### How the biaxial strain in the (010) plane sets the minimum direct gap of MgAl2S4 (Pnma)

At what biaxial strain in the (010) plane does the minimum direct gap of MgAl2S4 (Pnma) reach 2.872 eV, to within 0.008 eV? Calculations with PBEsol in VASP 6.6.1 answer the question. The calculations can only be run at a fixed set of settings, however: 0, +0.75, +1.5 and +2.25 %.

The opening run is made at 0 % and returns 2.957 eV. The search began at an extreme setting, and the result came out too high. That leaves settings on one side only. Trying +1.5 % next gives 2.867 eV.

That is within the tolerance, so the search stops here. Exactly 2.872 eV would come at roughly +1.417 %, to judge by interpolating between the runs.